## Which of the crystals that contain hafnium meets a set Debye temperature

We search 12 crystals that contain hafnium for one with a Debye temperature of 528.6 K, within 10.0 K, computing candidates one by one with PBEsol in the unnamed code. Each candidate's mean atomic mass is known beforehand and given below.

| candidate | structure | mean atomic mass (u) |
|---|---|---|
| HfGeO4 | Pmn2_1 | 53 |
| HfZn3AlGa2 | C2/m | 77 |
| HfGeO4 | C2/m | 53 |
| HfTiPb2N4 | Pmc2_1 | 87 |
| HfSiO4 | Pmn2_1 | 45 |
| Hf3C2N | I4/mmm | 96 |
| ZrHfTi2N2 | Amm2 | 66 |
| Hf4CN2 | I-4m2 | 108 |
| HfAu7Pt | Imm2 | 195 |
| Y3HfN4 | Cmmm | 63 |
| HfNbN | P3m1 | 95 |
| Zr3HfN4 | P-6m2 | 64 |

Earlier results for crystals that contain hafnium show that those with a higher mean atomic mass mostly have a lower Debye temperature. This guides the choice of candidates. For HfTiPb2N4, the first candidate, the result is 262.4 K. Below target, so we choose a lower mean atomic mass. HfSiO4 (45 u) gives 635.2 K. With the result too high, we turn to HfZn3AlGa2, which has a higher mean atomic mass (77 u). Result: 340.9 K. Too low. Moving to a lower mean atomic mass, we try HfGeO4 (Pmn2_1) (53 u) and get 560.7 K. The value lies above the target. Next is Y3HfN4, whose mean atomic mass of 63 u is higher, and it gives 602.8 K. Against expectation, Y3HfN4 took the value away from the target. Clearly more than mean atomic mass matters here, and the search goes on. With the result too high, we turn to ZrHfTi2N2, which has a higher mean atomic mass (66 u). Result: 521.7 K. With this result, the crystal that was looked for is found after six runs.